## Pressure as a route to a target mean nearest-neighbour distance in CoCu5Sn2 (Pmm2)

For CoCu5Sn2 (Pmm2), we seek the pressure at which the mean nearest-neighbour distance comes to 2.5978 Å within 0.0020 Å, using PBE calculations in VASP. Calculations are available only at 0, 2.5, 5 and 10 GPa, so the answer must be chosen from these settings.

The first run, at 0 GPa, gives 2.6088 Å. It is known that pressure usually brings the atoms closer together. The present value is too high, so the search moves to 2.5 GPa and obtains 2.5979 Å. The result is within the tolerance, which ends the search after two runs.